### CdTe (zinc blende): share of Cd replaced by Hg for a specified volume per atom

For CdTe (zinc blende), the share of Cd replaced by Hg giving a volume per atom of 35.25 Å³, within 0.01 Å³, is located through r2SCAN calculations in the unnamed code. The answer must come from runs at 0, 25, 50, 75 and 100 %, since these are the only settings that can be computed.

Run 1 is at 100 %: 35.52 Å³. The first run already used a setting at the end of the range, and its value came out too high. That leaves only the settings on one side of it, so the next run uses 75 %. It gives 35.47 Å³. Continuing in the same direction to 25 % gives 35.31 Å³. A linear estimate from the last two runs puts the target at about 6 %. The run at 0 %, the closest setting, gives 35.25 Å³. This is close enough to 35.25 Å³. The search is complete.